Find the biaxial strain in the (001) plane that brings the volume per atom of Cu3Ag (C2/m) to 13.173 Å³ within 0.010 Å³. Calculations use r2SCAN in GPAW 26.7.0. Calculations can only be run at the following settings: -1.2, 0, +1.2 and +2.4 %.

The first run, at 0 %, gives 13.108 Å³. The value so far is too low. Since stretching a crystal usually gives it more volume, the next setting to try is +2.4 %, which gives 13.235 Å³. A straight line through the last two runs reaches the target at about +1.2 %. The nearest available setting is +1.2 %, which gives 13.178 Å³. This is within the tolerance of the target, so the search ends here.

The following table sets out each run in turn, in the order in which the calculations were made.

| strain (%) | volume per atom (Å³) |
|---|---|
| 0 | 13.108 |
| 2.4 | 13.235 |
| 1.2 | 13.178 |